**How the biaxial strain in the (001) plane was adjusted to set the mean nearest-neighbour distance of WO3 (ReO3 type)**

The task was to find the biaxial strain in the (001) plane that brought the mean nearest-neighbour distance of WO3 (ReO3 type) to 1.8899 Å, within 0.0020 Å. Each run was a PET-OMAD-S calculation done in UPET 0.3.1. We could only run calculations at -2, -1, 0, +1 and +2 %, so we limited the search to these settings.

The first run, at 0 %, gave 1.9030 Å. We were too high at this stage. Since stretching a crystal usually moves its atoms apart, we moved to −2 %, on the side that should correct this. That run gave 1.8759 Å. Using a linear estimate from the last two runs, we expected the target at about −1.0 %. The run at −1 %, the nearest available setting, gave 1.8894 Å. This was within the tolerance, so the search stopped here.